Among 9 crystals that contain bismuth, a crystal is sought with a band gap of 2.424 eV, within a tolerance of 0.090 eV. The band gap of each candidate is calculated in turn with G0W0@r2SCAN, using VASP 6.6.1. These calculations start from structures that had already been relaxed with r2SCAN.

The table below gives the mean atomic mass of every candidate, which is known in advance.

```
candidate   structure  mean atomic mass (u)
LaYSc3BiO9         Cm                    48
SrBi2O6         P-31m                    67
TaPb2BiO6        Pmm2                    90
TaBiO4           P2/c                    76
LaSc3Bi2O9         Cm                    56
NbBiO4           P2/c                    61
GaAg2BiS4       I-42m                    78
TaNbBi2O8          P2                    68
BiO2             C2/c                    80
```

For crystals that contain bismuth, earlier results suggest that a higher mean atomic mass usually accompanies a smaller band gap, and the candidates are chosen with this in mind.

TaBiO4 is calculated first and gives 3.843 eV.

To lower the result, the search moves to a higher mean atomic mass, selecting BiO2 (80 u). The value obtained is 2.392 eV.

With this value, the crystal meets the target of 2.424 eV and the search is complete after two runs.